Task: find which of 12 crystals that contain hafnium has a formation energy of -1.442 eV/atom, within 0.090 eV/atom. The formation energy is calculated for one candidate at a time, with PBEsol in VASP.

For every candidate, the mean atomic mass is known in advance. It is given below.

```json
[
  {"candidate": "HfMn2", "structure": "P6_3/mmc", "mean atomic mass (u)": 96.1},
  {"candidate": "Zr3Hf2S10", "structure": "I4/mmm", "mean atomic mass (u)": 63.4},
  {"candidate": "Zr2HfTiN4", "structure": "P2/m", "mean atomic mass (u)": 58.1},
  {"candidate": "HfZnAl2N4", "structure": "Pm", "mean atomic mass (u)": 44.2},
  {"candidate": "HfTaVN3", "structure": "P-6", "mean atomic mass (u)": 75.4},
  {"candidate": "Hf3V2N5", "structure": "R-3m", "mean atomic mass (u)": 70.7},
  {"candidate": "ScZr2HfN", "structure": "Cmc2_1", "mean atomic mass (u)": 84.0},
  {"candidate": "Hf3TiS8", "structure": "Cmmm", "mean atomic mass (u)": 70.0},
  {"candidate": "HfTiO4", "structure": "P2_1", "mean atomic mass (u)": 48.4},
  {"candidate": "ZrHfB2", "structure": "Pmc2_1", "mean atomic mass (u)": 72.8},
  {"candidate": "ZrHfSiO6", "structure": "P222_1", "mean atomic mass (u)": 43.8},
  {"candidate": "Hf5Cr2WN8", "structure": "Cm", "mean atomic mass (u)": 80.8}
]
```

Guide for the choice: among crystals that contain hafnium, a higher mean atomic mass has mostly come with a higher formation energy in earlier results.

The first run is on Hf3TiS8. It gives -1.203 eV/atom. Too high, so we look for a lower mean atomic mass. Zr3Hf2S10 has 63.4 u. It gives -1.324 eV/atom. A straight line through the last two results puts the target at a mean atomic mass of about 57.0 u. Of those left, Zr2HfTiN4 comes nearest (58.1 u). It gives -1.940 eV/atom. The search ends here without a match. The expected mean atomic mass lies between 58.1 u and 63.4 u. This follows from the data collected and the rule used to pick candidates. The untried candidates all lie outside this range. Zr3Hf2S10 came closest, with -1.324 eV/atom.